This page follows a search among 9 crystals that contain thorium for an elastic constant C11 of 98.8 GPa, within 3.0 GPa. Each candidate gets its own SevenNet-l3i5 calculation in SevenNet 0.13.0. Previous calculations supply the mean nearest-neighbour distance for all candidates. We list them here.

```
candidate              mean nearest-neighbour distance (Å)
ThPtSn (half-Heusler)                               2.9542
ThPdSn (half-Heusler)                               2.9466
ThSO (P4/nmm)                                       2.5996
ThAsTe (P4/nmm)                                     3.1206
ThTeO (P4/nmm)                                      2.7227
ThTe (rock salt)                                    3.1600
ThS (rock salt)                                     2.8598
ThSeO (P4/nmm)                                      2.6532
ThN (rock salt)                                     2.5876
```

Earlier results for crystals that contain thorium show that those with a larger mean nearest-neighbour distance mostly have a lower elastic constant C11. We use this to guide the choice.

1. For ThTeO, the first candidate, we get 149.2 GPa.
2. Too high, so we pick ThPdSn, with a larger mean nearest-neighbour distance of 2.9466 Å, and get 137.0 GPa.
3. Since the value is too high, we try ThAsTe, which has a larger mean nearest-neighbour distance (3.1206 Å). It gives 98.3 GPa.

This crystal matches the target of 98.8 GPa, and the search ends.